At what biaxial strain in the (001) plane does the density of TiZn (CsCl type) reach 6.291 g/cm³, to within 0.006 g/cm³? This question is addressed here by calculations with PBEsol in GPAW. The set of settings at which calculations were possible is limited to -1.6, -0.8, 0, +0.8 and +1.6 %.

Calculated at +1.6 %, the value is 6.259 g/cm³. Given that the present result is too low, and given that stretching a crystal usually lowers its density, the appropriate next setting is +0.8 %. It gives 6.287 g/cm³. Since this agrees with the target of 6.291 g/cm³ to within the tolerance, the search concludes after two runs.